My goal was a volume per atom of 11.075 Å³ for SiC (R3m), within 0.040 Å³, by adjusting the biaxial strain in the (0001) plane. I did the calculations in VASP at the PBE level. Of all the settings, only 0, +1.5, +3 and +4.5 % are open to me for runs.

At 0 %, the first result was 10.496 Å³. The last result was too low, and since stretching a crystal usually gives it more volume, +3 % was the sensible next setting. That run gave 11.076 Å³. So +3 % is the answer, with 11.076 Å³. I needed two runs to get there.